At which thickness of a hydrogen-capped film with (110) faces does Sn (diamond) reach an ionisation energy of 4.515 eV, within 0.020 eV? We answer this with PBE calculations in VASP 6.6.1. Geometries were relaxed with PBEsol before the runs reported here. Only the settings 4.6, 6.9, 9.2 and 11.5 Å are available for runs.

The first run, at 11.5 Å, gives 4.448 eV.
Since the opening run used a limiting setting and its value was too low, only one side is left to try. Running 6.9 Å next gives 4.619 eV.
The results at 6.9 Å and 11.5 Å enclose the target, so 9.2 Å comes next and yields 4.508 eV.
This lies within the tolerance of the target, so the search ends after three runs.